Calculations with PBEsol (VASP 6.6.1) are used to find the pressure that brings the c-axis Drude plasma energy of NbSiAs (P4/nmm) to 2.363 eV, within 0.020 eV. Calculations are available only at the following settings: 0, 2, 4 and 6 GPa.

The first run, at 2 GPa, gives 2.093 eV.

The result is below the target. A single run does not indicate the direction, so 6 GPa is tested next, giving 2.350 eV. This lies within the tolerance, and the search ends.